We search for the biaxial strain in the (0001) plane that brings the strain normal to the plane of Nb3Al2Mo3 (R32) to -2.2 %. The tolerance is 0.2 %. All runs use PET-OMat-S in UPET 0.3.1. The settings available for runs are -2, -1, +1 and +2 %, and no others.

At -1 %, the first run yields 1.1 %.

The current value is too high. The next setting follows from physics, because a crystal that is stretched in a plane usually gets thinner across it. We choose +2 %. It yields -2.1 %. This falls within the tolerance of the target value, -2.2 %. The search ends after two runs.